Ni4Si3Ge (R3): finding the biaxial strain in the (0001) plane that gives the wanted in-plane stress

This report tracks a search: we vary the biaxial strain in the (0001) plane for Ni4Si3Ge (R3) until its in-plane stress reaches 0.905 GPa within 0.200 GPa, calculating with PET-OMat-S in UPET 0.3.1. At present the workflow accepts just the settings -1, -0.5, +0.5 and +1 %.

At -1 %, the first calculation yields -1.669 GPa. The result so far is too low. Since more stretching needs more tensile stress, the search moves to +0.5 %, which gives 0.991 GPa. The value is close enough to 0.905 GPa, so no further runs follow. If we interpolate between the runs, exactly 0.905 GPa falls at about +0.452 %.